## Finding the strain along [001] under uniaxial stress that gives Na2MoO4 (spinel) the wanted birefringence

At which strain along [001] under uniaxial stress does the birefringence of Na2MoO4 (spinel) reach -0.0057, within 0.0005? I ran r2SCAN calculations in the unnamed plane-wave code to find out. The runs are limited to the following settings: -1, -0.5, 0, +0.5 and +1 %.

The first calculation, at +0.5 %, gives 0.0027. Above target. To see which way to go, the next run is at +1 %, with 0.0051.

The last two runs, joined by a straight line, hit the target at roughly -1.25 %. -1 % is the nearest setting I can use, and it gives -0.0057. Close enough to the target of -0.0057. Done after three runs.

The table below lists every run so far, oldest first.

```
strain (%),"birefringence, extraordinary less ordinary index"
0.5,0.0027
1,0.0051
-1,-0.0057
```